## Adjustment of biaxial strain in the (001) plane to meet a volume per atom specification for Ti6CN5 (C2/m)

Question: at which biaxial strain in the (001) plane does the volume per atom of Ti6CN5 (C2/m) reach 9.29 Å³, within 0.04 Å³? Calculations with PBE in Quantum ESPRESSO 7.5 are used to answer it. Only the following settings can be checked: -3, -1.5, 0, +1.5 and +3 %.

Starting at -1.5 % yields 9.47 Å³.
At this stage the value is too high. Given that stretching a crystal usually gives it more volume, -3 % is the setting to try. It returns 9.27 Å³.
This lies within tolerance of the target of 9.29 Å³, and the search ends after two runs.
Between the runs, interpolation puts exactly 9.29 Å³ at about -2.85 %.